Calculations with MACE-MPA-0, run in MACE, were set up to find the biaxial strain in the (001) plane at which the mean nearest-neighbour distance of FeNiSi2 (P2_1) reached 2.2752 Å, give or take 0.0030 Å. Only a fixed set of settings was available for the simulations: -4.5, -3, -1.5 and 0 %.

A first calculation at 0 % yielded 2.2937 Å. The value so far was too high. Since stretching a crystal usually moves its atoms apart, the next run used −1.5 %, which gave 2.2747 Å. That settled it. The result lay within the tolerance, and two runs had been enough.